To find which of 12 crystals that contain oxygen has a band gap of 1.04 eV, within 0.10 eV, we run PBEsol+D3(BJ) calculations in Quantum ESPRESSO on one candidate at a time. The crystal structures were relaxed beforehand with another method, r2SCAN. For guidance we use the mean atomic mass, which is known for all candidates:

```
candidate,mean atomic mass (u)
SiGe3O8 (P2),31.16
SiO2 (P4_12_12),20.03
In4CO4 (Cmc2_1),59.48
NaLaSn2O6 (Fm-3m),49.53
GeO2 (rutile),34.88
Ga4CO4 (Cmc2_1),39.43
Na4SeSO8 (F222),23.64
Sr2Ca2As2O (I4/mmm),60.18
Mg3ZnO4 (Pmmm),25.29
ZnI2O6 (P2_1),46.13
Mg2ZnCdO4 (Pmm2),36.30
BaSn2PbO6 (Amm2),67.79
```

We can use a trend from earlier results: in crystals that contain oxygen, a higher mean atomic mass usually comes with a smaller band gap. Candidate one is Ga4CO4, and its band gap is 2.73 eV. To come down, we choose Sr2Ca2As2O, whose mean atomic mass is higher, at 60.18 u. Its result is 1.19 eV. That is too high, so the next crystal should have a higher mean atomic mass: BaSn2PbO6, with 67.79 u. It gives 0.97 eV. So this is the crystal we wanted, found after three runs.